Calculations with HSE06@PBE in GPAW 26.7.0 show at which biaxial strain in the (0001) plane the band gap of MgCdSiGeO6 (R3) comes to 4.315 eV, within 0.020 eV. A separate relaxation with PBE gave the crystal structures used here. We can compute results at 0, +0.75, +1.5 and +2.25 %, and at no other setting.

The search begins at 0 %, with a result of 4.440 eV.
The search started from an extreme setting. That run gave a value that was too high. All remaining settings therefore lie on one side. The next choice was +0.75 %, which gave 4.328 eV.
The result lies within the tolerance. No further runs are needed.